At which biaxial strain in the (10-10) plane the density of CdS (wurtzite) comes to 4.64 g/cm³, within 0.01 g/cm³, is settled here by calculations with MACE-MPA-0 in MACE 0.3.16. Within this work, runs are possible at -2, -1, 0, +1 and +2 % and at no other settings.

With 0 % as the first setting, the result is 4.56 g/cm³.

It is known that stretching a crystal usually lowers its density. With the present value too low, the next run therefore uses -2 %, which yields 4.64 g/cm³. This is within the tolerance, so the search ends here.